## Choosing among crystals of two elements to match a set density

This page records a search among 9 crystals of two elements for a density of 3.90 g/cm³, with a tolerance of 0.30 g/cm³. Each candidate is calculated in turn with PBEsol in the unnamed plane-wave code. The mean atomic mass of all candidates is already available, as shown in the following table.

| candidate | structure | mean atomic mass (u) |
|---|---|---|
| AsO2 | C2/c | 35.6 |
| Al2Ni | P-62m | 37.6 |
| Si7Pb | R3m | 50.5 |
| Ga2Ru | P4/mmm | 80.2 |
| In2Se3 | C2/m | 93.3 |
| Cu3Ru | Cu3Au type | 72.9 |
| Si7Sn3 | R3m | 55.3 |
| FePt | C2/m | 125.5 |
| CaSb2 | Cmcm | 94.5 |

For crystals of two elements, previous results suggest that the density is usually higher when the mean atomic mass is higher. This steers the search.

We start with Ga2Ru, which gives 8.04 g/cm³. The result is too high. Choosing a lower mean atomic mass, we take Si7Sn3, whose mean atomic mass is 55.3 u, and get 3.82 g/cm³. This crystal is the one sought, which ends the search after two runs.